### Finding the pressure that gives AlP (wurtzite) a target minimum direct gap

Target: a minimum direct gap of 2.545 eV for AlP (wurtzite), within 0.010 eV. The pressure is varied in LDA runs with PySCF 2.15.1. The structures were relaxed beforehand with PBEsol, a different method. Calculations can be done at 0, 2, 4 and 8 GPa and at no other settings.

A first run at 0 GPa yields 2.282 eV. The opening run took the outermost setting and fell short of the target. This leaves a single direction open. Moving to 2 GPa gives 2.355 eV. The linear estimate from the last two runs is about 7.2 GPa, so the next run is at 8 GPa, the nearest setting: 2.543 eV. That is close enough to the target of 2.545 eV, and the search stops after three runs.